Search among crystals that contain niobium for a target formation energy

The question is which of 8 crystals that contain niobium has a formation energy equal to -0.7188 eV/atom to within 0.1000 eV/atom. Candidates are calculated one after another with PBEsol, using VASP 6.6.1.

Earlier calculations give the following values of mean nearest-neighbour distance for the candidates.

| candidate | structure | mean nearest-neighbour distance (Å) |
|---|---|---|
| BaSrTiNbO6 | P4mm | 2.142 |
| HfTaNb2C2 | P3m1 | 2.194 |
| Nb2AsP | Cm | 2.546 |
| TaNb3Bi2As2 | Pmm2 | 2.690 |
| YNbO4 | I-4m2 | 2.007 |
| NbAg | CsCl type | 2.825 |
| ScNbGe2 | Amm2 | 2.678 |
| NbRuW2O8 | Cmmm | 1.974 |

Among crystals that contain niobium, a larger mean nearest-neighbour distance has mostly gone with a higher formation energy in earlier results. The next candidate is chosen on this basis.

Candidate 1: NbAg. Calculated formation energy: 0.5171 eV/atom. Above target. Selecting a smaller mean nearest-neighbour distance: Nb2AsP, mean nearest-neighbour distance 2.546 Å, result -0.9245 eV/atom. A straight line through the last two results puts the target at a mean nearest-neighbour distance of about 2.586 Å. Of the remaining candidates, ScNbGe2 (2.678 Å) comes nearest. It gives -0.4592 eV/atom. Outcome: no match. Expected range of mean nearest-neighbour distance, derived from the results so far and the search rule: 2.546 Å to 2.678 Å. Untried candidates within this range: none. Closest computed value: -0.9245 eV/atom, for Nb2AsP. Runs performed: three runs.